This search covers 11 crystals that contain aluminium. The target is a minimum direct gap of 4.439 eV, with a tolerance of 0.100 eV, and I calculate the candidates singly with HSE06 in VASP 6.6.1. For the structures I used geometries previously relaxed with PBEsol. The candidates are listed below with their known values of mean atomic mass.

| candidate | structure | mean atomic mass (u) |
|---|---|---|
| Rb2Al2Sb2O7 | P-3m1 | 44.65 |
| ScAlInN3 | P3m1 | 38.13 |
| ScAl3N4 | P3m1 | 22.74 |
| ScAlN2 | P-4m2 | 24.99 |
| Al4GaInN6 | Cm | 31.38 |
| ScAlInN3 | I4mm | 38.13 |
| Al2GaAs2P | Cm | 50.75 |
| AlIn2Sb2P | Cm | 88.52 |
| Sc3AlO6 | R3 | 25.78 |
| ScAlAs2 | P3m1 | 55.45 |
| Al2InAs3 | I-4m2 | 65.59 |

To choose the next candidate, I relied on earlier results for crystals that contain aluminium: in these, a higher mean atomic mass mostly comes with a smaller minimum direct gap.

The first candidate is ScAlInN3 (I4mm), with a minimum direct gap of 2.149 eV. Since the result is too low, I moved to ScAl3N4, whose mean atomic mass is lower at 22.74 u. The result is 4.384 eV. I therefore ended the search here, since this is the crystal I set out to find.